Target: a density of 2.53 g/cm³ (tolerance 0.10 g/cm³) among 14 crystals of two elements. I run AFQMC in the unnamed code with VASP 6.6.1 on one candidate after another.

I already have the mean atomic mass for each of them:

| candidate | mean atomic mass (u) |
|---|---|
| CaO (rock salt) | 28.0 |
| PbTe (rock salt) | 167.4 |
| PbTe (zinc blende) | 167.4 |
| ScN (zinc blende) | 29.5 |
| MgSe (rock salt) | 51.6 |
| CdF2 (fluorite) | 50.1 |
| MgTe (zinc blende) | 76.0 |
| ZnS (zinc blende) | 48.7 |
| ZnTe (zinc blende) | 96.5 |
| BAs (zinc blende) | 42.9 |
| MgTe (rock salt) | 76.0 |
| Be2C (antifluorite) | 10.0 |
| CdSe (zinc blende) | 95.7 |
| GeC (zinc blende) | 42.3 |

In earlier results for crystals of two elements, mean atomic masses and densities mostly rise together, a higher mean atomic mass with a higher density. That guides which candidate I try.

I begin with CdSe and get 5.66 g/cm³. Above target, so I go to Be2C, with a lower mean atomic mass of 10.0 u, and get 2.46 g/cm³. That is the one. I stop here.